The density of crystals of space group I4/mmm and the choice of a crystal

Calculations with PET-MAD-S 1.6 in UPET 0.3.1 are used to find which of 9 crystals of space group I4/mmm has a density of 3.4 g/cm³, within 0.2 g/cm³. They are made for one candidate at a time. The mean atomic mass is already known for all candidates. It is listed in the following table.

```
candidate,mean atomic mass (u)
Ti2Pd,67.38
NbGe2,79.39
Ba3Zr2Te7,123.97
Lu2Sc2As3P,86.95
LuYCl2F4,51.35
Ba2ZrO4,61.41
Ag5Cl4F,70.01
Nb8Au,104.47
Li2SiN2,14.00
```

For crystals of space group I4/mmm, previous results indicate that the mean atomic mass and the density tend to rise together, those with a higher mean atomic mass mostly having a higher density. We use this to pick candidates.

The search starts with Li2SiN2. Its density is 1.7 g/cm³.

To bring the value up, we move to a higher mean atomic mass and take LuYCl2F4, at 51.35 u. The calculation gives 3.5 g/cm³.

The result meets the target of 3.4 g/cm³ within the tolerance, and this crystal is the one sought.